# Finding the pressure that gives Se (P3_221) the wanted volume per atom

The aim here is to find the pressure at which Se (P3_221) has a volume per atom of 24.5 Å³, within 0.2 Å³. The calculations use PBE+D3(BJ) in VASP. The available runs cover 0, 2, 4 and 6 GPa, and nothing in between or beyond.

The search begins at 4 GPa, with a result of 21.9 Å³. So far the result is too low. We know that pressure lowers the volume per atom, so the search moves to 2 GPa. That run gives 22.9 Å³.

Drawing a straight line through the last two results puts the target near −1.2 GPa. The nearest setting we can use is 0 GPa, with a result of 24.4 Å³. That result is within the tolerance, which ends the search.

Below is every run from this entry, sorted by when it was made.

```
pressure (GPa),volume per atom (Å³)
4,21.9
2,22.9
0,24.4
```